The question here is the biaxial strain in the (0001) plane at which the mean nearest-neighbour distance of LuGa2InO6 (P-3m1) comes to 2.002 Å, within 0.001 Å. It is answered by calculations with PBE+D3 in CP2K 2026.2. Calculations can be done at -3, -2, -1 and 0 % and at no other setting.

The first run, at 0 %, gives 2.015 Å. It is known that stretching a crystal usually moves its atoms apart. With the current value too high, the search continues at −1 %, which yields 2.013 Å. Since the last step fell short, the next run goes further, to −3 %, and gives 2.002 Å. With this value the target of 2.002 Å is met, and no further run is needed.